### The share of Cr replaced by Co required for a prescribed film height in CrSBr (single layer)

For CrSBr (single layer), I determine with PBE calculations in SIESTA the share of Cr replaced by Co at which the film height comes to 5.55 Å within 0.01 Å. Calculations were feasible at 0, 25, 50, 75 and 100 % and at no other setting.

I start at 0 % and obtain 5.68 Å.

My first result, obtained at one limit of the settings, exceeded the target. With only one direction left to explore, I ran 25 % next and obtained 5.64 Å.

Following a straight line through the last two runs, the target should lie near 81 %. The nearest available setting, 75 %, gives 5.55 Å.

The result agrees with 5.55 Å within the tolerance, which concluded the search. In total I made three runs.